**Mean nearest-neighbour distance across crystals that contain chlorine**

This entry looks for a mean nearest-neighbour distance of 2.3203 Å, to within 0.0200 Å, among 13 crystals that contain chlorine, calculating one candidate at a time with PBE in the unnamed plane-wave code.

Already available for every candidate is the mean atomic mass, listed here.

| candidate | structure | mean atomic mass (u) |
|---|---|---|
| Ca2CuI2Cl4 | I4/mmm | 59.9 |
| Cs2InTlCl6 | Fm-3m | 79.8 |
| GaAgAsCl | I2_12_12_1 | 72.0 |
| CuAg3Cl4 | R-3m | 66.1 |
| Cd2BrCl3 | P-6m2 | 68.5 |
| Cs2WCl6 | Fm-3m | 73.6 |
| Li2HCl | R-3m | 12.6 |
| Cs4NbBiBr4Cl8 | C2/m | 79.8 |
| ScTaP2Cl2 | R-3m | 59.8 |
| Cs4NbBiCl12 | R-3m | 69.9 |
| Rb2HfI2Cl4 | I4/mmm | 82.8 |
| Cs2ZrCl2F4 | P4/mmm | 56.0 |
| In2Ag2IBr2Cl | P4mm | 95.9 |

Among crystals that contain chlorine, a higher mean atomic mass has mostly gone with a larger mean nearest-neighbour distance in earlier results, so the choice is made with that in mind.

1. A first calculation on Cs2ZrCl2F4 returns 2.5599 Å.
2. The result lies above the target, so the search moves to a lower mean atomic mass. Li2HCl, at 12.6 u, gives 2.3237 Å.

That matches the target within tolerance, and the search ends with this crystal.